## Setting the mean nearest-neighbour distance of Ga2In3As2P3 (Cm) through the share of As replaced by Sb

The mean nearest-neighbour distance of Ga2In3As2P3 (Cm) should reach 2.534 Å, within 0.002 Å. The share of As replaced by Sb needed for this is found from PBE calculations in VASP. Calculations are available only at the following settings: 0, 25, 50, 75 and 100 %.

The first run, at 75 %, gives 2.548 Å. A second run is needed to find the direction, since the value is too high. At 100 % it gives 2.558 Å.

By a linear estimate, the target lies at about 40 %. The next run uses the nearest available setting, 50 %, and gives 2.535 Å. This is within the tolerance, which ends the search after three runs.